The aim of this part of the work was to locate the pressure for which the basal-plane product of resistivity and mean free path of Sn (I4_1/amd) equals 8.101 ×10⁻¹⁶ Ω m² within a tolerance of 0.010 ×10⁻¹⁶ Ω m². The calculations were carried out with r2SCAN in the unnamed code. Since runs are possible only at 0, 2, 4, 6 and 8 GPa, the answer is restricted to these values.

Starting at 0 GPa, we obtain 8.226 ×10⁻¹⁶ Ω m². With the first run at the edge of the range giving too high a value, the search could continue in one direction only, and the run at 2 GPa then gave 8.105 ×10⁻¹⁶ Ω m². The calculation at 2 GPa gives 8.105 ×10⁻¹⁶ Ω m², which satisfies the target of 8.101 ×10⁻¹⁶ Ω m². In total, two runs were needed.